Our goal was a maximum zone-centre vibration frequency of 252.6 cm⁻¹, within 7.0 cm⁻¹, for TiTe2 (R3m). The question was which share of Te replaced by S gave this, and we found out by calculation with rVV10 in the unnamed code. We restricted ourselves to 0, 33.3, 50, 83.3 and 100 %, because no calculations could be carried out at any other setting.

We began with a run at 100 %, which gave 383.1 cm⁻¹. We had started at one end of the range, and the result there was already too high. Because no setting lay further out on that side, the search could only continue in the other direction. The next run used 83.3 % and returned 375.8 cm⁻¹. That step was in the right direction but too short, so we continued to 50 %. It gave 351.7 cm⁻¹. The last step went the right way but not far enough. We moved further, to 33.3 %, and got 344.7 cm⁻¹. The direction was right and the step too small. A run further on, at 0 %, gave 249.6 cm⁻¹. The value lay within the tolerance, and the search was complete after five runs. By interpolating between the runs, we found that the value would be exactly 252.6 cm⁻¹ at about 1.1 %.